The task is to find the pressure at which AlGa2InO6 (R3) has a mean nearest-neighbour distance of 1.9154 Å, to within 0.0008 Å. The mean nearest-neighbour distance is calculated with PET-MAD-S 1.6 in UPET. Only the settings 0, 2, 4 and 6 GPa are available for the runs, so the answer has to be one of these.

We start at 0 GPa. The result is 1.9266 Å.

The value so far is too high. Since pressure usually brings the atoms closer together, the next setting to try is 4 GPa, which gives 1.9159 Å. That result is close enough to 1.9154 Å, and the search stops after two runs.